Finding a crystal with a given change in volume per atom among cerium-doped crystals that contain oxygen

Task: find which of 10 cerium-doped crystals that contain oxygen had a change in volume per atom of 2.829 %, within 0.200 %. The change in volume per atom was calculated with MACE-MPA-0 in MACE, one candidate at a time. The distance to the site's neighbours of each candidate was already known from earlier calculations:

| candidate | crystal structure | defect | mean distance to neighbours (Å) |
|---|---|---|---|
| La2O3 | P-3m1 | Ce-doped, cell of 30 atoms | 2.47 |
| HfO2 | P4_2/nmc | Ce-doped, cell of 24 atoms | 2.26 |
| SrTiO3 | I4/mcm | Ce-doped, cell of 40 atoms | 2.17 |
| Ta2O5 | C2/c | Ce-doped, cell of 42 atoms | 2.24 |
| Sc2AlInO6 | R3 | Ce-doped, cell of 40 atoms | 2.26 |
| AlGaO3 | R32 | Ce-doped, cell of 40 atoms | 2.25 |
| La2Ti2O7 | Cmc2_1 | Ce-doped, cell of 44 atoms | 2.43 |
| Al3GaO6 | R3 | Ce-doped, cell of 40 atoms | 2.28 |
| Y2O3 | Ia-3 | Ce-doped, cell of 40 atoms | 2.30 |
| In2O3 | Ia-3 | Ce-doped, cell of 40 atoms | 2.27 |

Earlier results for cerium-doped crystals that contain oxygen showed that those with a larger distance to the site's neighbours mostly had a smaller change in volume per atom. This guided the choice of candidates.

Started with Ce-doped Sc2AlInO6, which gave 2.291 %. To bring the value up toward the target, a smaller distance to the site's neighbours was tried: Ce-doped Ta2O5, at 2.24 Å, which gave 3.012 %. That matched the target of 2.829 % within the tolerance, and the search among crystals stopped here.